Which of 14 crystals that contain lithium has a shear modulus of 36.21 GPa, within 3.00 GPa? To answer this, we calculated the shear modulus of the candidates one at a time, with PET-OMat-S in UPET. The table below lists the mean nearest-neighbour distance of the candidates, taken from calculations carried out earlier.

| candidate | structure | mean nearest-neighbour distance (Å) |
|---|---|---|
| Li2IrOsO6 | R-3 | 1.93 |
| KLiSe | P4/nmm | 2.89 |
| Li4GaH4 | I4/m | 1.97 |
| LiCrS2 | C2/m | 2.47 |
| LiAl3Ni12 | P4/mmm | 2.50 |
| LiFePd2O4 | C2/m | 1.94 |
| LiBePS4 | I-4 | 2.13 |
| LiSnTeSe | R3m | 2.87 |
| Li3Cu | Cu3Au type | 2.77 |
| Li2VSe2 | Fmm2 | 2.52 |
| Li2MgGe2Pb | R3m | 2.71 |
| Li5BrCl4 | I4/mmm | 2.53 |
| LiCdAgSiSe4 | I-4 | 2.43 |
| Li3Cd | Fm-3m | 2.87 |

Earlier results for crystals that contain lithium show that those with a larger mean nearest-neighbour distance mostly have a lower shear modulus, and this was used to guide the choice of candidates.

A first calculation, for KLiSe, yielded a shear modulus of 15.08 GPa. This is too low, so we turned next to a crystal with a smaller mean nearest-neighbour distance, namely Li5BrCl4, whose mean nearest-neighbour distance is 2.53 Å. It gave 19.02 GPa. Since the value lay below the target, the next candidate was LiCdAgSiSe4, which has a smaller mean nearest-neighbour distance of 2.43 Å, and its calculation returned 16.39 GPa. Contrary to the trend we had relied on, LiCdAgSiSe4 moved the result away from the target, which tells us that more than the mean nearest-neighbour distance is at work. We went on with the search. As that fell short of the target, LiBePS4 followed, a crystal with a smaller mean nearest-neighbour distance (2.13 Å), and it gave 20.66 GPa. The result was too low. We therefore chose a candidate with a smaller mean nearest-neighbour distance, LiFePd2O4 with 1.94 Å, and obtained 60.58 GPa. Drawing a straight line through the two most recent results points to a mean nearest-neighbour distance of roughly 2.06 Å. Among the candidates left, Li4GaH4 lies closest, at 1.97 Å, and its calculation returned 34.51 GPa. This is the crystal that was sought, so the search ended here after six runs.